## Screening crystals of four elements for a wanted maximum zone-centre phonon frequency without LO shift

Out of 14 crystals of four elements, we want the one with a maximum zone-centre phonon frequency without LO shift of 220.37 cm⁻¹ within 40.00 cm⁻¹. The maximum zone-centre phonon frequency without LO shift comes from rev-vdW-DF2 calculations in VASP, done candidate by candidate. Before starting, it helps to have the volume per atom of each candidate at hand. These values come from earlier calculations:

```
candidate,volume per atom (Å³)
AlB3PN3 (Imm2),11.4
WMoTe3S (P3m1),23.3
CdPbSeS (R3m),24.7
Al2TlPC (P4mm),19.9
CrCoS2Br2 (P2_1/m),20.8
ZrSnSe2S2 (Pm),24.6
HfPtSe2S2 (Cm),21.8
Mg2CdSnO4 (Pm),12.9
PdPtSe2S2 (Pc),21.1
GaBAsN (Amm2),16.7
Al2CdSnO6 (P-3m1),11.8
WMoSe2S2 (P-6m2),19.2
AlSiPS (P3m1),21.3
GeSnTeS (R3m),26.3
```

Among crystals of four elements, a larger volume per atom mostly goes with a lower maximum zone-centre phonon frequency without LO shift, according to earlier results. This tells us where to look first. We begin with ZrSnSe2S2 and obtain 315.07 cm⁻¹. To bring the value down we choose a larger volume per atom: GeSnTeS has 26.3 Å³ and gives 195.48 cm⁻¹. That meets the target of 220.37 cm⁻¹ within the tolerance, and the search stops here.